**Defect formation energy among molybdenum vacancies in crystals that contain sulfur**

The question considered here is which of 10 molybdenum vacancies in crystals that contain sulfur has a defect formation energy of 6.7 eV, within 0.1 eV. The defect formation energy is calculated for one candidate at a time with PET-OMat-S+D3(BJ) in UPET.

Previous calculations have established the maximum shift of a host atom of all candidates. The values are collected in the table that follows.

| candidate | crystal structure | defect | max. shift of a host atom (Å) |
|---|---|---|---|
| WMoSe3S | P3m1 | Mo vacancy, −2% biaxial strain in the (0001) plane, cell of 23 atoms | 0.1 |
| W2Mo2TeS7 | P3m1 | Mo vacancy (site 1 of 2), cell of 35 atoms | 0.2 |
| Mo4Te3S5 | P3m1 | Mo vacancy (site 1 of 4), cell of 35 atoms | 0.2 |
| WMo3S8 | Pmm2 | Mo vacancy (site 1 of 3), cell of 23 atoms | 0.0 |
| W2Mo2Se7S | P3m1 | Mo vacancy (site 2 of 2), cell of 35 atoms | 0.1 |
| Mo2SeS3 | P-3m1 | Mo vacancy (next to 3 S and 3 Se), cell of 35 atoms | 0.1 |
| Mo2TeS3 | P3m1 | Mo vacancy (next to 3 S and 3 Te), cell of 23 atoms | 0.2 |
| Mo4SeS7 | P3m1 | Mo vacancy (site 3 of 4), cell of 47 atoms | 0.2 |
| W2Mo2SeS7 | P3m1 | Mo vacancy (site 1 of 2), cell of 35 atoms | 0.1 |
| WMoS4 | R3m | Mo vacancy, cell of 23 atoms | 0.0 |

Among molybdenum vacancies in crystals that contain sulfur, a larger maximum shift of a host atom has generally gone together with a lower defect formation energy in earlier results, and the search makes use of this. The first candidate is the Mo vacancy in Mo4Te3S5, for which the defect formation energy comes out as 3.8 eV. A smaller maximum shift of a host atom is called for, as the last value was too low. For the Mo vacancy in WMo3S8, with a maximum shift of a host atom of 0.0 Å, the calculation gives 6.7 eV. This value agrees with the target of 6.7 eV within the tolerance, so this crystal is the one sought.